Which of the crystals of space group R-3m has the target density?

This search covers 13 crystals of space group R-3m. The goal is a density of 5.11 g/cm³ within 0.30 g/cm³, and we calculate candidates one at a time using PBE+D3 in GPAW. The following table gives the known mean atomic mass of each candidate.

| candidate | mean atomic mass (u) |
|---|---|
| MgBr2 | 61 |
| Sb2Te3 | 125 |
| Mg2Ga3InO8 | 36 |
| GaP | 50 |
| Ca2PI | 60 |
| Cu2O | 48 |
| GaAs | 72 |
| AuSn | 158 |
| MgF2 | 21 |
| ZnCu | 64 |
| ZnAu | 131 |
| Cu2Se | 69 |
| Cu2S | 53 |

Among crystals of space group R-3m, a higher mean atomic mass has mostly gone with a higher density in earlier results. We use that to guide the choice.

First up is MgBr2, with a density of 3.76 g/cm³. Too low a value calls for a higher mean atomic mass. The candidate GaAs, with 72 u, is calculated next and gives 5.05 g/cm³. This is the crystal we were looking for, so the search stops here.